**Screening crystals of the CdI2 type by Fermi velocity**

Goal: find which of 15 crystals of the CdI2 type has a Fermi velocity of 6.48 ×10⁵ m/s, within 0.40 ×10⁵ m/s. We calculate the Fermi velocity one candidate at a time with r2SCAN in GPAW 26.7.0. The table below gives the mean nearest-neighbour distance of each candidate, taken from earlier calculations.

| candidate | mean nearest-neighbour distance (Å) |
|---|---|
| Mg2Pb | 3.17 |
| CoNi2 | 2.46 |
| CaSi2 | 2.61 |
| Fe2Ni | 2.51 |
| NiIr2 | 2.57 |
| Ga2Cu | 2.55 |
| BaSi2 | 2.74 |
| NiRu2 | 2.60 |
| GaIn2 | 3.13 |
| Ta2C | 2.19 |
| Al2In | 2.88 |
| AgAu2 | 2.90 |
| GaSi2 | 2.72 |
| Co2Ni | 2.46 |
| PdTe2 | 2.72 |

The choice is guided by earlier results for crystals of the CdI2 type, where a larger mean nearest-neighbour distance mostly came with a higher Fermi velocity.

Run 1 is CoNi2, and the Fermi velocity comes out as 3.67 ×10⁵ m/s. Too low, so we chose CaSi2, with a larger mean nearest-neighbour distance of 2.61 Å. It gives 6.51 ×10⁵ m/s. That matches 6.48 ×10⁵ m/s within the tolerance, so this is our crystal.